### Which biaxial strain in the (0001) plane gives Ga6AsN5 (P31m) the band gap we want?

Using HSE06@PBE in GPAW, I look for the biaxial strain in the (0001) plane at which the band gap of Ga6AsN5 (P31m) equals 1.970 eV, within 0.010 eV. All calculations start from structures relaxed with another method, PBEsol. For this exercise, runs are possible at -1.2, 0, +1.2 and +2.4 % only.

At 0 %, the first result is 2.049 eV. Too high, but from one point I do not know which way to move. A second run at -1.2 % gives 2.111 eV. I fit a straight line to the last two runs and read off about +1.5 %. The run at +1.2 %, the nearest available setting, gives 1.965 eV. That is close enough to 1.970 eV, and the search ends.